This entry determines the pressure at which the lattice parameter a of Nb (bcc) reaches 3.3177 Å, within 0.0030 Å, using MACE-MPA-0 calculations in MACE. The data cover the settings 0, 3, 6, 9 and 12 GPa and no others.

At 9 GPa, the starting point, the result is 3.2629 Å. Given that pressure usually shortens the lattice parameters, and that the present result is too low, the search continues with 6 GPa. The value there is 3.2792 Å. A straight line through the last two runs reaches the target at about -1.1 GPa. The nearest available setting is 0 GPa, which gives 3.3170 Å. With that, the result lies within the tolerance, and the search stops after three runs.